Using MACE-MPA-0 in MACE, we calculate the maximum zone-centre phonon frequency without LO shift of 10 crystals of three elements one at a time until we find one at 189.81 cm⁻¹, within 20.00 cm⁻¹. For each candidate, the bulk modulus is known from previous calculations, as listed below.

```json
[
  {"candidate": "LaAuO2 (Pnnm)", "bulk modulus (GPa)": 72.2},
  {"candidate": "NiRuSi2 (P2_1)", "bulk modulus (GPa)": 199.1},
  {"candidate": "GaIn4Sb5 (I-4m2)", "bulk modulus (GPa)": 42.3},
  {"candidate": "SrSi2Sn2 (P-3m1)", "bulk modulus (GPa)": 42.8},
  {"candidate": "Sc2TeS2 (Immm)", "bulk modulus (GPa)": 42.8},
  {"candidate": "Ti7NbC4 (R3m)", "bulk modulus (GPa)": 145.8},
  {"candidate": "Mg2HgS3 (P6_3mc)", "bulk modulus (GPa)": 53.8},
  {"candidate": "SrCu3O4 (P4/mmm)", "bulk modulus (GPa)": 77.1},
  {"candidate": "Si5CN8 (R-3m)", "bulk modulus (GPa)": 294.8},
  {"candidate": "AlIn3O6 (R3)", "bulk modulus (GPa)": 165.1}
]
```

Among crystals of three elements, a higher bulk modulus has mostly gone together with a higher maximum zone-centre phonon frequency without LO shift in earlier results. That trend helps decide which candidate to try next. A first run for AlIn3O6 yields 606.70 cm⁻¹. Since the value is too high, we picked GaIn4Sb5, which has a lower bulk modulus of 42.3 GPa. The result is 186.32 cm⁻¹. That matches the target of 189.81 cm⁻¹ within the tolerance, and the search ends after two runs.